Using UPET 0.3.1 at the PET-OMAD-S level, we search for the share of S replaced by P at which TaAgS3 (Cmcm) attains a lattice parameter b of 13.956 Å, to within 0.004 Å. The settings considered here are limited to 0, 5.56, 8.33 and 16.67 %.

The search begins at 5.56 %, where the value is 13.964 Å.

As the result lies above the target and the direction of change is not yet known, a second calculation is carried out at 8.33 %. It gives 13.974 Å.

The last step moved in the wrong direction, so the next run is at 0 %, on the other side. It gives 13.945 Å.

No admissible setting is found: 0 % and 5.56 % are neighbouring settings whose results bracket 13.956 Å, but neither lies within the tolerance. The nearest result, 13.964 Å, is obtained with 5.56 %, and a straight line between the two results reaches the target at about 3.2 %.